### Target lattice parameter c for BaHfTi2O6 (P4/mmm): search over the pressure

This section finds the pressure that gives BaHfTi2O6 (P4/mmm) a lattice parameter c of 7.6875 Å. The tolerance is 0.0080 Å. r2SCAN calculations in VASP are used. The available settings are 0, 4, 8 and 16 GPa. No other settings can be run.

We start at 4 GPa. The result is 7.6389 Å.
The current result is too low. It is known that pressure usually shortens the lattice parameters. This points to 0 GPa, which gives 7.6873 Å.
This is within the tolerance, so the search ends.